This brief looks for the pressure at which TlBiS2 (R-3m) has a minimum direct gap of 0.308 eV, to within 0.007 eV. The calculations use PBE and are run with GPAW 26.7.0. The structures used here come from an earlier relaxation with r2SCAN. For reference, the available settings are 0, 0.5, 1, 1.5 and 2 GPa, and no others.

We begin at 2 GPa, which gives 0.288 eV.

Since the first run already used the outermost setting and fell short, only one side of the range is left to try. With 1.5 GPa, the value comes out at 0.325 eV.

Between 1.5 GPa and 2 GPa, two adjacent settings, the result passes the target of 0.308 eV without landing within the tolerance. The nearer one is 1.5 GPa, which gives 0.325 eV. A linear estimate places the target at about 1.73 GPa.